The question for ZnO (zinc blende) is at which strain along [111] under uniaxial stress its Debye temperature reaches 379.18 K, within 0.60 K. I am answering it with PBEsol calculations in Quantum ESPRESSO. I can only run calculations at the following settings: -4.5, -3, -1.5 and 0 %.

At 0 % I get 384.38 K. Since the first value, taken at one end of the available settings, was too high, the remaining candidates all lie on a single side. Next comes -3 %, and it gives 377.91 K.

Between -3 % and 0 % the value must pass the target, so I calculated at -1.5 % next and got 380.90 K. The results for -3 % and -1.5 %, two neighbouring settings, bracket the target of 379.18 K, but both are outside the tolerance, so the search ends without a match. My closest result is 377.91 K, for -3 %. A straight line between the two results meets the target at about -2.4 %.